# Search of crystals that contain gallium for a wanted elastic constant C33

It was to be found which of 11 crystals that contain gallium reaches an elastic constant C33 of 64 GPa, within 10 GPa. For this, the candidates were calculated one at a time with PET-MAD-S 1.6, using UPET. For each candidate the volume per atom was known beforehand from earlier calculations, as shown in the following table.

```json
[
  {"candidate": "Ga2PN (P-4m2)", "volume per atom (Å³)": 15.5},
  {"candidate": "Sc2GaN3 (I4/mmm)", "volume per atom (Å³)": 10.8},
  {"candidate": "Al4GaSb5 (I-4)", "volume per atom (Å³)": 29.4},
  {"candidate": "GaIn2Sb3 (P3m1)", "volume per atom (Å³)": 33.0},
  {"candidate": "GaBAsN (R3m)", "volume per atom (Å³)": 12.7},
  {"candidate": "YAl2GaN4 (P-42m)", "volume per atom (Å³)": 12.4},
  {"candidate": "LiGaPdH6 (P-31c)", "volume per atom (Å³)": 8.6},
  {"candidate": "ScGaO3 (R3)", "volume per atom (Å³)": 11.1},
  {"candidate": "Ga2CS (P3m1)", "volume per atom (Å³)": 16.0},
  {"candidate": "BaGaCuF6 (P312)", "volume per atom (Å³)": 15.9},
  {"candidate": "Al2Ga2InAs5 (R3m)", "volume per atom (Å³)": 23.9}
]
```

Among crystals that contain gallium, earlier results indicate that the elastic constant C33 is mostly lower where the volume per atom is larger. This served as a guide in the search. The first candidate taken was Ga2CS, and its elastic constant C33 came out as 156 GPa. Too high a result was obtained, and the next candidate, Al2Ga2InAs5, was picked for its larger volume per atom of 23.9 Å³. Its result is 132 GPa. The result exceeded the target, and Al4GaSb5, whose volume per atom was 29.4 Å³, was chosen for its larger volume per atom. It gave 73 GPa. The tolerance is met, so this is the crystal that was being looked for.